The task: find the strain along [110] under uniaxial stress that gives BN (zinc blende) a density of 3.521 g/cm³, within 0.006 g/cm³. We use MACE-MPA-0+D3(BJ) in MACE. The available runs use -2.4, -1.2, 0, +1.2 and +2.4 %, and nothing lies in between.

The search begins at 0 %, which gives 3.490 g/cm³. At this point the value is too low. The next run uses -2.4 %, because stretching a crystal usually lowers its density, and it gives 3.556 g/cm³. The last two runs, joined by a straight line, point to about -1.1 %. At -1.2 %, the nearest available setting, we find 3.522 g/cm³. The run at -1.2 % gives 3.522 g/cm³, which meets the target of 3.521 g/cm³. The search takes three runs.